Searching crystals that contain oxygen for a chosen density

The task: find, among 12 crystals that contain oxygen, a crystal whose density is 5.114 g/cm³, within 0.200 g/cm³. Each candidate gets its own PET-OMat-S+D3(BJ) calculation in UPET 0.3.1. The table lists the mean atomic mass of each candidate, which we already know.

| candidate | structure | mean atomic mass (u) |
|---|---|---|
| HfSnO4 | Cmmm | 60 |
| ZnPbO3 | R-3 | 64 |
| ZnSnO2 | P4mm | 54 |
| Sr2ZrHfO6 | P4/mmm | 54 |
| InH3O3 | P2_1/c | 24 |
| Ba2ZrTiO6 | Fm-3m | 51 |
| LuYAl2O6 | Fm-3m | 41 |
| AlGaO3 | R-3 | 29 |
| CuScO2 | P-6m2 | 35 |
| ZrO2 | P4_2/nmc | 41 |
| Ba6GeO8 | Fm-3m | 68 |
| H3C8NOF2 | P2_1/c | 11 |

For crystals that contain oxygen, earlier results link a higher mean atomic mass to a higher density in most cases. We let this steer the search.

1. The first candidate is H3C8NOF2. It gives 1.770 g/cm³.
2. The result falls short, so we pick LuYAl2O6, whose mean atomic mass is higher at 41 u. We obtain 6.949 g/cm³.
3. We fit a straight line to the last two results and read off a mean atomic mass of about 30 u. Next is AlGaO3, whose mean atomic mass of 29 u is closest. It gives 5.199 g/cm³.

This crystal meets the requirement, and we end the search.